The aim here is to find the strain along [100] under uniaxial stress for which TiAu4 (I4/m) has a transverse strain of 0.651 %, to within 0.060 %. Calculations were carried out with VASP at the r2SCAN-L level. Runs are available at -1.5, -0.75, +0.75 and +1.5 % and at no other settings.

The initial setting of +1.5 % results in -0.611 %. The current value is too low. As a crystal that is stretched in one direction usually shrinks across it, the appropriate next setting is +0.75 %, and this yields -0.313 %. From the last two runs, a linear estimate puts the target at approximately -1.68 %. At -1.5 %, the closest available setting, the value is 0.624 %. With the target of 0.651 % now matched within the tolerance, the search ends after three runs.